**Ionisation energy among films with (11-20) faces**

The question here is which of 9 films with (11-20) faces reaches an ionisation energy of 5.318 eV, give or take 0.050 eV. We calculated the ionisation energy one candidate at a time, using PBEsol in the unnamed code.

Earlier calculations give us the band gap of each candidate, listed in the following table.

<table>
<tr><th>candidate</th><th>crystal structure</th><th>film</th><th>band gap (eV)</th></tr>
<tr><td>ZnCdTe2(11-20)</td><td>P3m1</td><td>11.0 Å</td><td>1.62</td></tr>
<tr><td>SiGe2Pb(11-20)</td><td>P3m1</td><td>10.4 Å</td><td>0.23</td></tr>
<tr><td>GaInSb2(11-20)</td><td>R3m</td><td>4.5 Å</td><td>1.00</td></tr>
<tr><td>Al2TeC(11-20)</td><td>R3m</td><td>12.7 Å</td><td>0.39</td></tr>
<tr><td>ZrSiC2(11-20)</td><td>P3m1</td><td>6.6 Å</td><td>0.23</td></tr>
<tr><td>CdHg4Te4Se(11-20)</td><td>R3m</td><td>4.6 Å</td><td>1.35</td></tr>
<tr><td>ZnInAsSe(11-20)</td><td>R3m</td><td>8.3 Å</td><td>1.27</td></tr>
<tr><td>Hf2TiSi3C6(11-20)</td><td>–</td><td>10 Å, Ti at the surface</td><td>0.55</td></tr>
<tr><td>MgCdTe2(11-20)</td><td>P3m1</td><td>6.9 Å</td><td>2.19</td></tr>
</table>

To pick candidates, we used a trend from earlier results for films with (11-20) faces. There, a larger band gap mostly comes with a higher ionisation energy.

We started with SiGe2Pb(11-20), which gives 4.647 eV. This is lower than we want, so we went to GaInSb2(11-20), whose band gap of 1.00 eV is larger. We get 4.847 eV. Since this is too low, the next candidate should have a larger band gap. We chose ZnCdTe2(11-20) (1.62 eV) and got 5.282 eV. That is close enough, so this is the one.